This work finds, by LDA calculations with CP2K 2026.2, the biaxial strain in the (001) plane for which the band gap of CaF2 (fluorite) equals 7.0 eV to within 0.1 eV. We considered exclusively the values 0, +1.5, +3 and +4.5 %.

A first calculation at 0 % returns 7.3 eV.

Here the first setting, taken from one end of the range, gave too high a result. Consequently, the search moves to +1.5 %, which gives 7.0 eV.

Since this matches the target of 7.0 eV within the tolerance, no further runs are needed.